# ZnTe (zinc blende): adjusting biaxial strain in the (111) plane to reach a chosen band gap

Using HSE06 in PySCF 2.15.1, we look for the biaxial strain in the (111) plane at which the band gap of ZnTe (zinc blende) comes to 1.88 eV, with a tolerance of 0.01 eV. For the geometry, we rely on a prior relaxation with PBE. Only the settings -1, 0, +1 and +2 % are open to us for calculations.

We start at 0 % and obtain 1.84 eV. We are below the target but cannot yet tell which way to go, so we run at +2 % as well. This gives 1.57 eV. The direction of the last step is wrong, so we go to the other side, to −1 %, where the result is 1.87 eV. With 1.87 eV at −1 %, the search reaches its target. It needs three runs.

To keep track of the steps, the table below sets out every run in the order in which it happens.

```
strain (%),band gap (eV)
0,1.84
2,1.57
-1,1.87
```